## Exercise: the minimum direct gap of MgZnF4 (Cmmm) as a function of the biaxial strain in the (001) plane

Using VASP and r2SCAN, we search for the biaxial strain in the (001) plane at which MgZnF4 (Cmmm) reaches a minimum direct gap of 5.93 eV within 0.01 eV. All geometries come from an earlier relaxation with LDA. Calculations are available only at the following settings: -2.25, -1.5, -0.75 and 0 %.

To start, we try 0 %, which gives 5.89 eV. Our first choice was an extreme setting, and it produced a value that is too low. Only one side of the range is left to search. Running -1.5 % gives 5.96 eV.

From a linear estimate based on the last two results, the target lies near -0.86 %. At -0.75 %, the closest setting, the result is 5.93 eV. That value lies close enough to the target of 5.93 eV, and the search stops after three runs.